**Picking from crystals that contain iodine by bulk modulus**

10 crystals that contain iodine. Looking for a bulk modulus of 40 GPa (within 1 GPa). One calculation per candidate, PBEsol in VASP.

Each candidate already has a calculated formation energy. The values are below.

| candidate | formation energy (eV/atom) |
|---|---|
| CuAgI2 (P-4m2) | -0.3119 |
| Ca2SbI (P3m1) | -1.2951 |
| Cs3RbIBrCl2 (P4/mmm) | -1.8569 |
| Cs3RbI3Cl (R-3m) | -1.7248 |
| LiI (rock salt) | -1.3779 |
| Mg2AsI (R3m) | -0.6373 |
| Zn2PI (R3m) | -0.3298 |
| Na4SrSe2I2 (P4/mmm) | -1.2631 |
| Rb4IF3 (Pm-3m) | -2.1570 |
| K3LiI4 (Pm-3m) | -1.4931 |

Earlier results on crystals that contain iodine: formation energy and bulk modulus mostly rise together. A higher formation energy usually means a higher bulk modulus. This guides which candidate to try. Started with Zn2PI. Got 32 GPa. This is below the target, so a crystal with a higher formation energy is next: CuAgI2, with -0.3119 eV/atom. It gives 41 GPa. This is the crystal we were looking for. The search ends.